### Selecting among crystals of space group Cmmm by their maximum zone-centre phonon frequency without LO shift

This page records a search among 14 crystals of space group Cmmm for a maximum zone-centre phonon frequency without LO shift of 465.2 cm⁻¹ (tolerance 20.0 cm⁻¹). Each candidate was calculated individually with MACE-MPA-0 as implemented in MACE. The following table lists the mean nearest-neighbour distance of each candidate, taken from earlier calculations.

| candidate | mean nearest-neighbour distance (Å) |
|---|---|
| Ni5Pd2Pt | 2.5810 |
| TiTa2NbO8 | 2.0104 |
| Mn4AlGaB4 | 2.0069 |
| Co2WMo | 2.6318 |
| NbRuO4 | 2.0332 |
| La2LuTaO7 | 2.1603 |
| Fe9PtSn2 | 2.6435 |
| HfTiS2O2 | 2.1893 |
| Fe4Ni3Pt | 2.5294 |
| HfTiO4 | 2.0031 |
| V3PbO8 | 1.9381 |
| MnNi5 | 2.4975 |
| GaFe2B2 | 2.0027 |
| GaIn3S4 | 2.7778 |

Earlier results for crystals of space group Cmmm show that those with a larger mean nearest-neighbour distance mostly have a lower maximum zone-centre phonon frequency without LO shift. This tendency guides the choice of the next candidate.

The value obtained for La2LuTaO7, the starting candidate, is 707.4 cm⁻¹. To lower the result, a candidate with a larger mean nearest-neighbour distance is needed. MnNi5, at 2.4975 Å, gives 250.5 cm⁻¹. The value lies below the target. HfTiS2O2, whose mean nearest-neighbour distance is smaller at 2.1893 Å, is therefore calculated next and gives 601.2 cm⁻¹. With three runs completed, the search is closed without a result. The wanted crystal is expected to have a mean nearest-neighbour distance somewhere between 2.1893 Å and 2.4975 Å, according to the results and the rule followed throughout, and no untried candidate meets this condition. The closest value was 601.2 cm⁻¹, found for HfTiS2O2.